This page tracks a search for the pressure that brings the volume per atom of BaTiO3 (cubic perovskite) to 12.565 Å³ within 0.050 Å³, with each run done in GPAW at the r2SCAN level. The calculations can only be carried out at 0, 4, 8, 12 and 16 GPa, so the answer has to come from among these settings.

A first run at 0 GPa comes out at 12.853 Å³.

Our current value is too high. Physics points the way here: pressure lowers the volume per atom. Following that, we moved to 8 GPa and obtained 12.343 Å³.

A straight line through the last two runs reaches the target at about 4.5 GPa. The nearest available setting is 4 GPa, and it gives 12.584 Å³.

That is close enough to the target of 12.565 Å³, and no further runs are needed.